Setting the strain normal to the plane of MgAl2C2 (P-3m1) through the biaxial strain in the (11-20) plane

The biaxial strain in the (11-20) plane is sought at which the strain normal to the plane of MgAl2C2 (P-3m1) reaches -0.651 %, within 0.070 %. This is answered by calculations with PBE+D3(BJ) in GPAW. Available settings: -1.6, -0.8, +0.8 and +1.6 %. No other settings can be run.

The search is started at -1.6 %. The result is 0.703 %.

+0.8 % is chosen next. The reason is that the current value is too high and a crystal that is stretched in a plane usually gets thinner across it. The run at +0.8 % gives -0.316 %.

A straight line through the last two runs reaches the target at about +1.59 %. The nearest available setting is +1.6 %. It gives -0.615 %.

This is within the tolerance, and the search ends.